**Crystals with the hcp structure with a chosen maximum zone-centre phonon frequency without LO shift**

Search among 10 crystals with the hcp structure for a maximum zone-centre phonon frequency without LO shift of 192 cm⁻¹, within 9 cm⁻¹. Each maximum zone-centre phonon frequency without LO shift is calculated separately, with PET-OMAD-S in UPET.

Each candidate has a known volume per atom from earlier work. The values are these:

| candidate | volume per atom (Å³) |
|---|---|
| Li | 20.254 |
| Nb | 18.052 |
| Sr | 52.112 |
| Tc | 13.995 |
| Cu | 11.334 |
| Be | 7.821 |
| Ag | 16.641 |
| Cs | 115.546 |
| Re | 14.560 |
| Na | 36.420 |

For crystals with the hcp structure, a larger volume per atom mostly goes with a lower maximum zone-centre phonon frequency without LO shift. We use this to pick the next candidate.

The search begins with Be, whose maximum zone-centre phonon frequency without LO shift is 701 cm⁻¹. Since the result is too high, the next candidate has a larger volume per atom. This is Cs, with 115.546 Å³. Its result: 59 cm⁻¹. The result is below the target. So the next pick is Sr, with a smaller volume per atom of 52.112 Å³. It gives 97 cm⁻¹. Since the result is too low, the next candidate has a smaller volume per atom. This is Na, with 36.420 Å³. Its result: 135 cm⁻¹. Linear estimate from the last two results: a volume per atom of about 12.882 Å³. The nearest remaining candidate is Tc (13.995 Å³). Result: 192 cm⁻¹. This is the crystal that was sought.